At which pressure does the Fermi velocity of TiRu (CsCl type) reach 6.614 ×10⁵ m/s, within 0.020 ×10⁵ m/s? Answered by PBE calculations in ABINIT. Settings other than 0, 3, 6 and 9 GPa cannot be run.

Start at 3 GPa, giving 6.434 ×10⁵ m/s.

The value is below target. One run does not show which way to go, so 6 GPa is tried next, giving 6.547 ×10⁵ m/s.

A straight line through the last two results points to about 7.8 GPa. 9 GPa is the nearest setting and gives 6.656 ×10⁵ m/s.

Between 6 GPa and 9 GPa the result crosses the target of 6.614 ×10⁵ m/s, but both miss the tolerance, and there is no setting between them. Best result: 6.656 ×10⁵ m/s, for 9 GPa. A straight line between the two reaches the target near 7.8 GPa.